This search looked among 10 crystals that contain manganese for one with a volume per atom of 10.6 Å³, within 0.3 Å³. Candidates were calculated one after another using PET-OMat-S in UPET.

Known values of mean atomic mass for the candidates are listed below.

```
candidate     structure  mean atomic mass (u)
MnCoCu5Pd          Pmm2                  67.3
Y4Ti2MnCuO12        P-1                  38.1
MnFe2Co            Cmcm                  56.4
MnCoSi         P6_3/mmc                  47.3
MnGeO3              R3c                  35.1
Mn2NiSn            Ama2                  71.8
MnZnSeS             R3m                  57.8
Mn6FeIrN2         Fm-3m                  60.6
ZrMnInAu           P4mm                 114.5
MnFeNi4Pd2       P4/mmm                  69.8
```

The choice of the next candidate was guided by earlier results for crystals that contain manganese: in these, a higher mean atomic mass was mostly found together with a larger volume per atom.

The search began with MnZnSeS, whose volume per atom came out as 18.4 Å³. The value exceeded the target, so the search moved to a lower mean atomic mass, taking Y4Ti2MnCuO12 (38.1 u). It gave 11.8 Å³. Being too high, this pointed to a crystal with a lower mean atomic mass. The choice was MnGeO3, with 35.1 u, and it gave 10.4 Å³. This was the crystal that had been looked for, and the search ended after three runs.